Sought: the biaxial strain in the (0001) plane that brings the minimum direct gap of Ca5ZnO6 (P-6m2) to 2.85 eV, within 0.01 eV. Each run uses r2SCAN in VASP. The choice is limited to -1.5, 0, +1.5 and +3 %, since calculations are possible at these settings and at no others.

First, 0 %: the run gives 2.98 eV. That is too high, and one run does not show which way to go, so a second run follows at +3 %. It gives 2.85 eV. Since the result is within the tolerance, the search ends.